## Search over pressure for a set mean nearest-neighbour distance in GaB3PN3 (Pmm2)

Aim: find the pressure at which GaB3PN3 (Pmm2) has a mean nearest-neighbour distance of 1.546 Å, within 0.001 Å. The runs use rev-vdW-DF2 in VASP. Only 0, 2, 4 and 8 GPa are on offer as run settings.

We begin at 0 GPa, which gives 1.553 Å. 2 GPa was chosen next because pressure usually brings the atoms closer together and the last value was too high. It comes out at 1.549 Å.

Drawing a straight line through the last two points puts the target near 3.5 GPa. We run the nearest available setting, 4 GPa, and get 1.546 Å. This meets the target of 1.546 Å to within the tolerance, and the search ends.